The thickness of a film with (110) faces giving a band gap of 1.465 eV ± 0.050 eV for HgS (zinc blende) is sought. Runs are made with r2SCAN+rVV10 in VASP 6.6.1. The calculations used structures previously relaxed with r2SCAN. Calculations can be carried out at 4.2, 8.3, 12.5 and 16.7 Å and at no other settings.

The first run is made at 16.7 Å. Result: 0.491 eV. 12.5 Å was chosen next, because the first run, made at one end of the range, had given a value that was too low and left settings on only one side. It gave 0.686 eV. Since the last step fell short, the setting is moved on to 8.3 Å, which gives 0.977 eV. Not far enough yet. The next run is at 4.2 Å: 1.448 eV. The value is within the tolerance, and the search was stopped here, after four runs.